Among 11 films that contain oxygen, we calculate the electron affinity of one candidate at a time with LDA in SIESTA 5.4.2, looking for one within 0.1 eV of 2.0 eV. These calculations start from structures that had already been relaxed with another method, HSE06.

The band gap of every candidate is known from previous calculations. Here they are:

| candidate | crystal structure | film | band gap (eV) |
|---|---|---|---|
| ZrGeO4(101) | I4_1/a | 8.8 Å | 3.24 |
| CuScO2(11-20) | R-3m | 4.8 Å | 2.09 |
| ScHfTaO6(100) | P4_2nm | 7.2 Å | 3.28 |
| TaNO(110) | P2_1/c | 7.0 Å | 1.70 |
| SrCa4O5(010) | C2/m | 3.4 Å | 2.96 |
| Ga2O3(010) | Pbcn | 10.0 Å | 0.97 |
| ZnGeO3(10-11) | R-3 | 8.2 Å | 1.82 |
| Li3AlGa2O6(010) | Cm | 9.2 Å | 1.88 |
| TaGaO4(001) | P2/c | 5.0 Å | 2.72 |
| HfO2(110) | Pca2_1 | 10.9 Å | 3.84 |
| BaMoO4(001) | I4_1/a | 9.5 Å | 4.00 |

Among films that contain oxygen, a larger band gap has mostly gone together with a smaller electron affinity in earlier results. That helps decide which candidate to try.

1. First up is ZnGeO3(10-11), and its electron affinity is 5.4 eV.
2. The value lies above the target. A crystal with a larger band gap should help, so HfO2(110) (3.84 eV) is next, giving 2.0 eV.

So this is the crystal we set out to find, and it took two runs to get there.